This search looks for the thickness of a hydrogen-capped film with (11-20) faces that gives Ge3Sn (R3m) a band gap of 0.88 eV, allowing 0.03 eV. All runs are done in the unnamed code with r2SCAN. Structural relaxation was done in advance, with PBE. The available settings are restricted to 6.4, 8.5, 10.6 and 12.7 Å.

The search starts at 10.6 Å, which gives 0.65 eV. This is below the target. One run does not show which direction raises the value, so a second run is made at 8.5 Å. It gives 0.90 eV. That lies within the tolerance, so no further run is needed. Total: two runs.